The aim here is to find the biaxial strain in the (0001) plane at which the density of GaBP2 (P3m1) reaches 3.770 g/cm³, within 0.006 g/cm³. This is done with calculations using PBEsol in ABINIT. It should be kept in mind that runs are possible only at -0.5, 0, +0.5 and +1 %.

At 0 %, the first calculation gives 3.788 g/cm³. Because stretching a crystal usually lowers its density, and the value at this point is too high, it makes sense to move to +0.5 %. This run gave 3.756 g/cm³. In the end, no setting meets the tolerance. The target of 3.770 g/cm³ is bracketed by the neighbouring settings 0 % and +0.5 %, of which +0.5 % is closer, giving 3.756 g/cm³. If the result changes linearly between them, the target would be reached at about +0.28 %.